Which thickness of a film with (11-20) faces brings the mean nearest-neighbour distance of KYF4 (R-3m) to 2.229 Å, give or take 0.002 Å? The answer comes from r2SCAN+SOC calculations in the unnamed code. No values are stored for settings other than 4, 6, 8.1 and 10.1 Å.

The search opens with a run at 4 Å, which gives 2.217 Å. A first run at the edge of the range gave a value that was too low. Because settings remain on one side only, 6 Å is tried next. It gives 2.228 Å. With the target of 2.229 Å met within the tolerance, the search ends.